This search looks for the biaxial strain in the (010) plane that gives Co5Re3 (Pmm2) a density of 14.302 g/cm³, within 0.050 g/cm³. All runs use PBEsol in VASP. Calculations can be done for -2.4, -1.2, 0, +1.2 and +2.4 % and for no other settings.

Starting point: −2.4 %. Result: 15.221 g/cm³. The value so far is too high. It is known that stretching a crystal usually lowers its density. So the next setting is 0 %. It gives 14.752 g/cm³.

A straight line through the last two runs reaches the target at about +2.3 %. The nearest available setting is +2.4 %. It gives 14.314 g/cm³. This is within the tolerance. The search ends here.